This entry searches for the pressure at which NaMnF4 (Cmmm) has a change in volume per atom of -7.422 %, within 0.600 %. All runs use PBEsol in VASP. Runs are available only at 5, 10, 15 and 20 GPa.

The search starts at 10 GPa. The result is -12.471 %. The value is below the target. With one run the direction is not known, so the second run is at 15 GPa. Result: -16.164 %. By a straight line through the last two results, the target lies near 3.2 GPa. So the next run is at 5 GPa. It gives -7.546 %. This is within the tolerance. The search ends.